Target: a mean nearest-neighbour distance of 2.281 Å for NiSi (Pnma), within 0.001 Å. Setting varied: biaxial strain in the (001) plane. Method: SevenNet-l3i5 in SevenNet. Keep in mind that the calculations are available at -1.2, 0, +1.2 and +2.4 % and at no other settings.

We start at 0 %. This gives 2.287 Å.

The current value is too high, and stretching a crystal usually moves its atoms apart. This points to -1.2 % as the next setting. The run gives 2.282 Å.

That result is close enough to the target, and the search ends.